To locate the biaxial strain in the (0001) plane that brings the maximum zone-centre phonon frequency without LO shift of InS (P-6m2) to 275.1 cm⁻¹ (tolerance 2.0 cm⁻¹), we carried out a series of PBE+D3(BJ) calculations with VASP 6.6.1. Calculations are available only at the following settings: -1.5, 0, +1.5 and +3 %.

The search started at −1.5 % with a result of 298.5 cm⁻¹. Since the initial calculation was performed at the extreme setting and already exceeded the target, the search could continue in one direction only. The setting +1.5 % was examined next and yielded 279.8 cm⁻¹. Since the last step was in the correct direction but insufficient, we continued to +3 %, which gives 270.3 cm⁻¹. Between the neighbouring settings +1.5 % and +3 %, the computed values enclose the target of 275.1 cm⁻¹, yet both lie outside the tolerance. The best available result is therefore that of +1.5 %, 279.8 cm⁻¹. On linear interpolation, the target would be reached at approximately +2.2 %.

The calculations described above are listed in the following table in the order in which they were performed.

| strain (%) | max. phonon at Γ, no LO shift (cm⁻¹) |
|---|---|
| −1.5 | 298.5 |
| 1.5 | 279.8 |
| 3 | 270.3 |